The strain normal to the plane of Cu3Au7 (C2) should come to 3.8 %, give or take 0.5 %. We vary the biaxial strain in the (100) plane and compute the strain normal to the plane with SevenNet-l3i5 in SevenNet. Calculations exist for -3, -1.5, +1.5 and +3 % and for no other settings.

We start at +3 %. The result is -3.7 %. So far the result is too low. We know that a crystal that is stretched in a plane usually gets thinner across it. This points to +1.5 %, which gives -1.9 %.

A straight line through the last two runs reaches the target near -3.2 %. The closest available setting is -3 %, which gives 4.8 %. At -3 % and +1.5 % the value is on opposite sides of the target. A run at -1.5 % gives 2.1 %. Neighbouring settings -3 % and -1.5 % bracket the target of 3.8 %. Neither result is close enough. The nearer one is -3 %, with 4.8 %. A straight line between them meets the target at about -2.4 %.